The question is which of 10 crystals that contain caesium has a band gap of 2.301 eV, within 0.100 eV. The band gap is calculated for one candidate at a time with r2SCAN in GPAW.

The mean atomic mass is already known for every candidate and is listed below.

```
candidate     structure  mean atomic mass (u)
CsLuS2             R-3m                 93.00
Cs3P2Br7Cl2          Cm                 77.92
CsKSiF6           F-43m                 34.90
Cs2NaBiI6        I4/mmm                125.92
CsRbAl2As2O7       Imm2                 41.09
Cs3AuGe4           Pmmn                110.78
CsAu3Se2          P-3m1                146.96
CsKPbH6O6            R3                 32.08
Cs2RbBiH6         Fm-3m                 56.63
CsK3Cl4           Pm-3m                 49.00
```

The choice of candidates is guided by earlier results for crystals that contain caesium, in which a higher mean atomic mass has mostly gone together with a smaller band gap.

Cs3P2Br7Cl2 was calculated first and gives a band gap of 1.990 eV. The result is too low, so a crystal whose mean atomic mass is lower comes next. That is Cs2RbBiH6 (56.63 u), which gives 2.240 eV. Since this meets the target value 2.301 eV, the search is finished.